## A target volume per atom among crystals of space group Pm

Here we search 11 crystals of space group Pm for one whose volume per atom comes to 23.73 Å³ within 0.30 Å³. Calculations with Stillinger-Weber in LAMMPS are run for one candidate at a time. The table below gives the known mean atomic mass of each candidate.

```
candidate    mean atomic mass (u)
Zn3Cd2HgS6                  67.83
Cd3HgSeS3                   89.12
ZnCdTeSe                    96.09
Zn2Hg2Te3Se                124.21
Zn2Cd2TeSe3                 90.01
ZnCd3SeS3                   72.22
Zn2CdHgS4                   71.50
ZnCd2HgSe4                 100.83
ZnHg3SeS3                  105.29
Zn7HgS8                     57.17
ZnCd2HgTe4                 125.15
```

A useful guide here comes from earlier results for crystals of space group Pm. In these, a higher mean atomic mass is mostly found together with a larger volume per atom, and we chose candidates accordingly.

The calculation for Zn2Cd2TeSe3, the first candidate, gives 26.60 Å³.

This is too high, so we next take a crystal with a lower mean atomic mass: Zn2CdHgS4, whose mean atomic mass is 71.50 u. It gives 22.24 Å³.

If the result changes linearly with the mean atomic mass through the last two points, the target lies at about 77.83 u. We therefore take ZnCd3SeS3, whose mean atomic mass of 72.22 u is the closest left, and get 24.29 Å³.

At this point the search comes to an end. The rule and the results so far call for a mean atomic mass between 71.50 u and 72.22 u, but every candidate still untried lies outside that range. The closest value obtained was 24.29 Å³, for ZnCd3SeS3.